**Searching over the thickness of a film with (110) faces for a target density of states near the Fermi level in Mo (bcc)**

Our question concerns Mo (bcc): for which thickness of a film with (110) faces is its density of states near the Fermi level equal to 0.80 states/eV per atom, within a tolerance of 0.01 states/eV per atom? We answer it by calculation, using PySCF 2.15.1 with PBE. Before these calculations were made, the structures were relaxed with LDA. Only the settings 4.4, 8.8, 13.2 and 17.6 Å are available for the calculations.

We begin at 8.8 Å and obtain 0.91 states/eV per atom.

So far the result is too high. To find out which direction lowers it, we try 13.2 Å and obtain 0.80 states/eV per atom.

This lies within the tolerance, and we stop the search at this point.